### Screening of crystals that contain carbon for a chosen elastic constant C13

Among 11 crystals that contain carbon, one with an elastic constant C13 of 60.9 GPa is sought. The tolerance is 4.0 GPa. Calculations use PET-OMat-S in UPET and cover one candidate per run. The formation energy of each candidate is known from earlier calculations. The values are listed below.

| candidate | structure | formation energy (eV/atom) |
|---|---|---|
| NbCrC2 | P-6m2 | -0.030 |
| ZrMoCN | P3m1 | -0.746 |
| NbVC2 | P-6 | -0.019 |
| Ti2MoSiC2 | P-6m2 | -0.674 |
| TiSiSnC | P3m1 | 0.557 |
| Hf3W3CN5 | P3m1 | -0.796 |
| LiHgB2C2 | P-3m1 | 0.004 |
| Ti2Si3C5 | P3m1 | -0.166 |
| Ge3C | P-4m2 | 0.511 |
| HfTiV2C2N2 | P4/mmm | -0.966 |
| HfSi3Ge2C2 | P3m1 | 0.156 |

Earlier results cover crystals that contain carbon. Within this group, the elastic constant C13 is mostly lower when the formation energy is higher. This trend guides the next choice. The first candidate is Hf3W3CN5. Its elastic constant C13 comes out as 231.2 GPa. Too high. The next pick is TiSiSnC, whose formation energy is higher, at 0.557 eV/atom. It gives 61.5 GPa. Its value meets the target of 60.9 GPa within the tolerance. The search stops with this crystal.